**On the strain along [100] under uniaxial stress required for a prescribed minimum optical phonon frequency of ZrCl4 (P2/c)**

This section determines the strain along [100] under uniaxial stress at which the minimum optical phonon frequency of ZrCl4 (P2/c) equals 47 cm⁻¹ to within 1 cm⁻¹, using PBE+D3(BJ) calculations in VASP. Within the present scheme, calculations are possible exclusively at -2.4, -1.2, 0, +1.2 and +2.4 %.

The search begins at −2.4 %, where the value is 50 cm⁻¹. The search began at an extreme of the available settings. The value obtained there was too high, which leaves only settings on one side. Of these, −1.2 % is taken next and gives 45 cm⁻¹. Between −2.4 % and −1.2 %, two neighbouring settings, the result passes through the target value of 47 cm⁻¹, yet neither setting gives a result within the tolerance. −1.2 % is the closer of the two, with 45 cm⁻¹. By linear interpolation, the target would be reached at about −1.7 %.